### Volume per atom of crystals that contain yttrium: screening for a target value

A crystal with a volume per atom of 17.11 Å³ (tolerance 0.50 Å³) is sought among 16 crystals that contain yttrium. Each candidate is calculated in turn, using PBE in VASP 6.6.1. For every candidate the mean atomic mass is known beforehand. It is given below.

```
candidate            mean atomic mass (u)
YGa5Co (P4/mmm)                        71
NaY2Zn8In (Pmm2)                       70
YSc3AlN5 (Imm2)                        32
CsCaYTe3 (Cmcm)                       107
Y3CrB7 (Cmcm)                          36
Y5GaNi5 (Cmcm)                         73
YNi4Si2 (P4_2/mnm)                     54
KYTi2O6 (P4/mmm)                       32
LaYSi2O7 (C2)                          36
Y2AlGaN4 (Pm)                          41
YAlGa2N4 (Pm)                          39
YCoP (P6_3/mmc)                        60
Y2ScAlO6 (R-3)                         35
YSc2InN4 (Cmmm)                        44
Y2CoBiAs (P6_3/mmc)                   104
YScIn2N4 (C2)                          52
```

Earlier results for crystals that contain yttrium show that those with a higher mean atomic mass mostly have a larger volume per atom. This trend, which holds for crystals that contain yttrium, was used to guide the choice. For YNi4Si2, taken first, the volume per atom is found to be 13.45 Å³. Below target, hence a candidate with a higher mean atomic mass: NaY2Zn8In (mean atomic mass 70 u) gives 19.44 Å³. A straight line through the last two results puts the target at a mean atomic mass of about 64 u. Of those left, YCoP comes nearest (60 u) and gives 16.94 Å³. This matches the target within the tolerance, and the search ends with this crystal.